Finding the biaxial strain in the (001) plane at which InCuAsCl (I2_12_12_1) reaches the wanted mean nearest-neighbour distance

At which biaxial strain in the (001) plane does the mean nearest-neighbour distance of InCuAsCl (I2_12_12_1) come to 2.4381 Å, within 0.0010 Å? We answer this with PET-MAD-S 1.6 calculations in UPET. The available settings are limited to 0, +1.2, +2.4 and +3.6 %.

At +3.6 %, the first run gives 2.4481 Å.

The value so far is too high. Since stretching a crystal usually moves its atoms apart, the next run used +2.4 %, which gave 2.4388 Å. This is close enough to the target, and the search ends after two runs.